Searching crystals that contain nitrogen for a target Young's modulus

Which of these 15 crystals that contain nitrogen has a Young's modulus of 315.4 GPa, within 10.0 GPa? We calculate the Young's modulus one candidate at a time with PET-OMAD-S in UPET.

For each candidate, the volume per atom is known from calculations done before. The values are:

```
candidate          volume per atom (Å³)
ScGa3In2N6 (P3m1)                 13.22
WMo3N4 (P2/m)                      9.83
Y2ScInN4 (Cm)                     13.10
Sc4Al3GaN8 (Pm)                    9.96
Sr2BrN (R-3m)                     23.74
Ga3BiN2 (I-4m2)                   16.81
Hf4CN3 (C2/m)                     11.58
Sc3GaIn3N7 (R3m)                  11.51
SrCa2SbN (P4/mmm)                 23.80
HfN (wurtzite)                    14.35
InAlN2 (R-3m)                     10.38
Y3AlN4 (P3m1)                     15.78
YInN2 (P4/mmm)                    13.56
Zr2VN3 (P-3m1)                    10.64
Ta2Zn3CdN6 (C2)                   11.91
```

We lean on earlier results for crystals that contain nitrogen, in which a larger volume per atom mostly goes together with a lower Young's modulus. First up is Sc3GaIn3N7, with a Young's modulus of 279.5 GPa. To bring the value up to the target, we chose a crystal with a smaller volume per atom, namely InAlN2 at 10.38 Å³. The result is 324.3 GPa. That matches the target of 315.4 GPa, so this crystal is our answer and the search is done.